### Screening crystals of three elements by their band gap

The task is to find, among 11 crystals of three elements, one with a band gap of 3.20 eV (within 0.20 eV). Candidates are calculated one by one using r2SCAN50 in VASP 6.6.1. The structures come from an earlier relaxation with HSE06. For guidance, here is the known mean atomic mass of each candidate.

| candidate | structure | mean atomic mass (u) |
|---|---|---|
| Sc2Ge2O7 | C2/m | 31.56 |
| Ga4SbAs3 | Pm | 78.18 |
| ZrSnO4 | Pmm2 | 45.66 |
| GaCuO2 | R-3m | 41.32 |
| ZrSnO4 | P-42_1m | 45.66 |
| Ga4SbAs3 | P6_3mc | 78.18 |
| Ga4SbAs3 | Cmc2_1 | 78.18 |
| ZrSnO4 | I4_1md | 45.66 |
| ZrSnO4 | Pmmm | 45.66 |
| IrSbSe | P2_13 | 130.98 |
| RhSbSe | P2_13 | 101.21 |

Among crystals of three elements, a higher mean atomic mass has mostly gone with a smaller band gap in earlier results. That guides the choice here. First up is GaCuO2, with a band gap of 5.85 eV. Since the result is too high, we turn to Ga4SbAs3 (P6_3mc), which has a higher mean atomic mass (78.18 u). It gives 3.08 eV. This crystal meets the target, and we stop.